To find the biaxial strain in the (001) plane that gives NbW3CN3 (Cm) a volume per atom of 10.06 Å³ (within 0.04 Å³), we ran a series of MACE-MPA-0 calculations in MACE 0.3.16. Only the settings -3, -1.5, 0, +1.5 and +3 % can be used here, so any value in between has to be judged from these runs.

We start at 0 %. This gives 10.23 Å³. The current value is too high, and stretching a crystal usually gives it more volume. This points to -3 % as the next setting. The run gives 9.92 Å³. From a linear estimate through the last two points, the target should be reached at roughly -1.6 %. Running at the nearest setting, -1.5 %, gives 10.06 Å³. That result is close enough to the target, and the search ends.

All of the runs discussed so far are summarised below, in the order in which they were performed.

```
strain (%)  volume per atom (Å³)
0                          10.23
-3                          9.92
-1.5                       10.06
```